**Picking a crystal from crystals that contain nickel by its mean nearest-neighbour distance**

Among 12 crystals that contain nickel, we look for one with a mean nearest-neighbour distance of 2.6365 Å, to within 0.0100 Å. Calculations use LDA in GPAW, one candidate per run. The table below gives the known mean atomic mass of every candidate.

| candidate | structure | mean atomic mass (u) |
|---|---|---|
| TiAlNi2 | Heusler | 48 |
| FeNi4 | Immm | 58 |
| In3Ni2 | P-3m1 | 92 |
| ScNiSb | half-Heusler | 75 |
| Ni3PtGe4 | Pmc2_1 | 83 |
| AlNiCu | Imm2 | 50 |
| NiO2 | CdI2 type | 30 |
| Hf2Ni | I4/mcm | 139 |
| Al3NiIrRu | P4mm | 72 |
| ScNi2Sn | Heusler | 70 |
| TiNi2PdSi4 | Pm | 48 |
| Ni3Au | Cu3Au type | 93 |

Earlier results for crystals that contain nickel point to a trend. A higher mean atomic mass mostly comes with a larger mean nearest-neighbour distance, so we pick candidates accordingly.

1. We start with TiNi2PdSi4. Its mean nearest-neighbour distance comes out as 2.3593 Å.
2. The result is below the target, which points to a crystal with a higher mean atomic mass. For Ni3PtGe4, with a mean atomic mass of 83 u, the value obtained is 2.3352 Å.
3. This step, to Ni3PtGe4, went against the expected trend and away from the target. So the mean atomic mass is only part of the picture, and the search continues. Because the result is too low, Hf2Ni is calculated next. Its mean atomic mass of 139 u is higher, and it yields 2.6265 Å.

That matches the target within the tolerance. This crystal is the one we were looking for.